Identification of a crystal with a given maximum atomic spin moment among crystals that contain tin

The target is a maximum atomic spin moment of 6.72 μB, with a tolerance of 0.20 μB, and the candidates are 8 crystals that contain tin. Their maximum atomic spin moment is calculated individually with PBE+U in VASP.

Earlier calculations provide the volume per atom for all candidates. These values are collected below.

```
candidate    structure  volume per atom (Å³)
NaNiSn3O8           Cm                  13.5
KFeSn3O8            Cm                  13.8
GdSn3Pb2       P-42_1m                  42.3
CrSnB2O6           P-1                  10.5
Cs2Co3SnF12       R-3m                  17.5
EuNb6GeSn4        R-3m                  21.4
EuFe4Sn2          Pnnm                  18.5
GdFe6Sn6        P6/mmm                  17.7
```

The selection relies on a trend found earlier for crystals that contain tin: a larger volume per atom mostly accompanies a larger maximum atomic spin moment.

For NaNiSn3O8, the first candidate, the calculation gives 1.42 μB. The value lies below the target. Choosing a larger volume per atom, the next candidate is GdSn3Pb2 at 42.3 Å³, giving 7.05 μB. Too high a result calls for a smaller volume per atom. The candidate EuNb6GeSn4, at 21.4 Å³, gives 6.69 μB. This is the crystal that was looked for, and the search stops here.